### Reaching a set volume per atom in Te (Pm-3m) by changing the share of Te replaced by S

Target: a volume per atom of 18.64 Å³ for Te (Pm-3m), with a tolerance of 0.70 Å³. We vary the share of Te replaced by S and calculate each case with PBE in GPAW. The settings we can actually compute are 0, 37.5, 75 and 100 %, and no others.

The first calculation is at 100 %, and it gives 17.25 Å³. The first run used a setting at the end of the range. Its result was too low. Only settings on one side remain. The next run uses 75 %. It gives 20.95 Å³. 75 % and 100 % are neighbouring settings, and the target of 18.64 Å³ lies between their results. Neither result is within the tolerance, though. The closer one is 100 %, at 17.25 Å³. A straight line between the two results reaches 18.64 Å³ at about 91 %.